### Search among crystals that contain antimony for a specified formation energy

Which of 13 crystals that contain antimony has a formation energy of -1.074 eV/atom, to within 0.050 eV/atom? Candidates are calculated one after another with PBEsol in VASP 6.6.1. Previous calculations give the following values of the volume per atom for the candidates.

```
candidate            volume per atom (Å³)
AlIn4SbAs2P2 (C2)                  26.918
AlSb2As3 (P3m1)                    28.869
AlGaInSb2As (Pm)                   28.633
Cd4SbBr2N (I-4m2)                  23.463
NiSb2O6 (P-31m)                    11.316
Fe2SbO5 (I4_1/amd)                 13.375
Cu3AuSb4 (P2/m)                    19.977
AlIn4Sb4As (R-3m)                  25.642
AlGa3BiSb3 (Pmm2)                  29.487
Zn2Ge2SbAsP2 (P1)                  22.265
Cd3Sb2 (Pn-3m)                     30.147
Al2GaIn3Sb6 (P-4m2)                31.714
Al2InSbN2 (Imm2)                   16.515
```

The search is guided by earlier results for crystals that contain antimony: in these, a larger volume per atom is mostly accompanied by a higher formation energy. AlGaInSb2As is taken as the starting candidate, and its formation energy is found to be -0.129 eV/atom. With the value too high, Fe2SbO5 is chosen next for its smaller volume per atom of 13.375 Å³. The calculation returns -1.081 eV/atom. This crystal therefore meets the target of -1.074 eV/atom within the tolerance and is the one sought.